This section looks for a surface energy of 0.66 J/m² among 14 films with (11-20) faces, with a tolerance of 0.02 J/m². Calculations use PET-MAD-S 1.6 in UPET and are done one by one.

For each candidate, the mean nearest-neighbour distance from earlier calculations is shown in the table.

| candidate | crystal structure | film | mean nearest-neighbour distance (Å) |
|---|---|---|---|
| Hg3Te2S(11-20) | P3m1 | 4.5 Å | 2.6316 |
| AlInO3(11-20) | R3c | 5.2 Å | 1.9075 |
| ZnCdHgS3(11-20) | P3m1 | 4.1 Å | 2.3598 |
| ScAl2P3(11-20) | P-6m2 | 3.6 Å | 2.3926 |
| AlGa2As3(11-20) | P3m1 | 10.2 Å | 2.4387 |
| CsMgCl3(11-20) | P6_3/mmc | 11.2 Å | 2.6751 |
| Ga2InSb2P(11-20) | P3m1 | 4.3 Å | 2.4989 |
| NaYF4(11-20) | R-3m | 5.9 Å | 2.1926 |
| GaIn4Sb2P3(11-20) | R3m | 8.5 Å | 2.5497 |
| CaCdAsCl(11-20) | P-6m2 | 9.3 Å | 2.6292 |
| CdPbTeS(11-20) | R3m | 8.5 Å | 2.5924 |
| Pb3SeS2(11-20) | P-3m1 | 4.2 Å | 2.7259 |
| La2Se2S(11-20) | P-6m2 | 7.0 Å | 2.7906 |
| GaInTe2(11-20) | R-3m | 4.3 Å | 2.8582 |

Among films with (11-20) faces, earlier results link a larger mean nearest-neighbour distance to a lower surface energy in most cases. We use this to choose.

The first candidate is Hg3Te2S(11-20). Its surface energy comes out at 0.13 J/m². To bring the value up, a crystal with a smaller mean nearest-neighbour distance is chosen. This is NaYF4(11-20) (2.1926 Å), which gives 0.67 J/m². This crystal is the one that was looked for.